We look for a crystal among 11 crystals that contain phosphorus whose shear modulus is 29.4 GPa, to within 2.0 GPa. Each candidate is calculated in turn, using LDA in SIESTA.

Earlier calculations provide one mean nearest-neighbour distance per candidate. The table lists these values.

```
candidate,mean nearest-neighbour distance (Å)
AlGaSbP (Pmm2),2.4534
GaP (zinc blende),2.3457
AlIn2P3 (I-4m2),2.4528
In2AsP (R3m),2.5599
LiIn3P2Te2 (P-4m2),2.5868
Mg2ZnAsP (P3m1),2.5602
Ga4SbP3 (Amm2),2.3803
CsNa2P (Heusler),3.2050
Ru2P (antifluorite),2.3675
MgAuP (P-62m),2.5714
In3AuP2Te2 (P-4m2),2.6062
```

Earlier results indicate a rule for crystals that contain phosphorus. Those with a larger mean nearest-neighbour distance mostly show a lower shear modulus. The search relies on this rule.

We start with Ga4SbP3. The calculation gives 46.3 GPa. The result exceeds the target. So we choose In3AuP2Te2, whose mean nearest-neighbour distance is larger at 2.6062 Å. Its result is 19.7 GPa. The target is estimated at a mean nearest-neighbour distance of about 2.5238 Å by a straight line through the last two points, and In2AsP, with 2.5599 Å, is the closest remaining choice. It gives 30.5 GPa. This crystal meets the requirement. The search ends after three runs.